# Tuning the mean nearest-neighbour distance of Ti3PdSi4 (Pm) by biaxial strain in the (001) plane

Which biaxial strain in the (001) plane gives Ti3PdSi4 (Pm) a mean nearest-neighbour distance of 2.484 Å within 0.003 Å? Calculations with PET-MAD-S 1.6 in UPET answer this. Only -2, -1, 0, +1 and +2 % can be used as settings for the runs.

The search begins at 0 %, with a result of 2.454 Å. The search moves to +1 %, because the value is too low and stretching a crystal usually moves its atoms apart. The result there is 2.468 Å. The last two runs, joined by a straight line, point to about +2.1 %. At +2 %, the nearest setting available, the result is 2.484 Å. With the result this close to 2.484 Å, within the tolerance, no further runs are needed. The search took three runs.